The aim is to find the pressure at which KLaCr2O6 (P4/mmm) has a lattice parameter c of 7.6164 Å, to within 0.0040 Å. Each run uses PET-OMat-S in UPET 0.3.1. The accessible settings are limited to 0, 2, 4 and 8 GPa.

Starting at 8 GPa, the calculation returns 7.5803 Å. The value so far is too low. Since pressure usually shortens the lattice parameters, the next setting is 4 GPa. It gives 7.6173 Å. This is within the tolerance, and the search ends. For exactly 7.6164 Å, interpolation between the runs suggests a setting of about 4.10 GPa.